# Tuning the density of LaLuRu6Si4 (P6/mmm) by varying the biaxial strain in the (0001) plane

To find the biaxial strain in the (0001) plane at which LaLuRu6Si4 (P6/mmm) has a density of 9.061 g/cm³ (within 0.010 g/cm³), I ran PET-OMAD-S calculations in UPET 0.3.1. Only -3, -2, -1 and 0 % are available as settings for the runs.

Starting at 0 %, the result is 8.988 g/cm³.

So far the value is too low. The next setting follows from the fact that stretching a crystal usually lowers its density, which points to −1 %. Its result is 9.065 g/cm³.

That meets the target within the tolerance, and the search ends there.

The runs, interpolated, place exactly 9.061 g/cm³ at around −0.95 %.